Pressure and the change in volume per atom of Li2MoGeO6 (R-3)

At which pressure does the change in volume per atom of Li2MoGeO6 (R-3) come to -1.4 %, within 0.2 %? I used PET-OMAD-S calculations in UPET 0.3.1 to find out. Calculations are possible at 2, 4, 6 and 8 GPa only, and at no other setting.

I started at 8 GPa, which gives -4.7 %.

My first run used a setting at one end of the range, and its value came out too low. That leaves only the settings on one side, so I ran 4 GPa next. It gives -2.5 %.

Taking the last two runs and joining them by a straight line gives about 2.0 GPa for the target. Running 2 GPa, the closest available, gives -1.3 %.

With this result the search is finished, after three runs in total.